The question is at which biaxial strain in the (001) plane the mean nearest-neighbour distance of ScAlN2 (P-4m2) reaches 1.951 Å, within 0.001 Å. It is answered by calculations with PET-MAD-S 1.6+D3(BJ) in UPET 0.3.1. At settings other than -2.4, -1.6, -0.8 and 0 %, no runs could be done.

The search begins at −2.4 %, where the result is 1.947 Å.

The current result is too low, and stretching a crystal usually moves its atoms apart. This fixes the side on which the next setting is chosen. At −0.8 % the calculation gives 1.956 Å.

A linear estimate from the last two results places the target near −1.69 %. The run is made at −1.6 %, the closest available setting, and yields 1.951 Å.

With this value the tolerance is met, and the search is complete.